Screening crystals of space group C2 by minimum direct gap

Among 11 crystals of space group C2, which one reaches a minimum direct gap of 1.63 eV, within 0.20 eV? Calculations with PBE in GPAW 26.7.0 go through them one at a time. From previous calculations, the volume per atom of every candidate is known. The table lists them.

| candidate | volume per atom (Å³) |
|---|---|
| NaLiC2 | 15.7 |
| LuYSi2O7 | 13.2 |
| Al3BiAs2O12 | 15.3 |
| Si11Ge | 20.8 |
| LuScSi2O7 | 12.4 |
| LaYTa2O8 | 13.3 |
| Al2B3As5 | 17.4 |
| LaScSi2O7 | 13.1 |
| Al2Au2TeSe3 | 26.5 |
| Al4N3F3 | 10.0 |
| Si3SnS8 | 25.0 |

The choice is guided by a trend seen earlier for crystals of space group C2: those with a larger volume per atom tend to have a smaller minimum direct gap.

The first candidate is Al3BiAs2O12, with a minimum direct gap of 1.95 eV.

Too high, so the next pick has a larger volume per atom. That is NaLiC2, at 15.7 Å³, and it comes out at 3.47 eV.

Against the rule of thumb, NaLiC2 took the result further from the target. Clearly volume per atom is not the whole story, and we continue. To bring the value down, a candidate with a larger volume per atom was needed. The choice was Si11Ge, at 20.8 Å³, and its result was 0.71 eV.

By a straight line through the two latest points, the target corresponds to a volume per atom of about 19.1 Å³. We pick Al2B3As5, at 17.4 Å³, and get 1.62 eV.

This crystal fits the target, and the search ends here.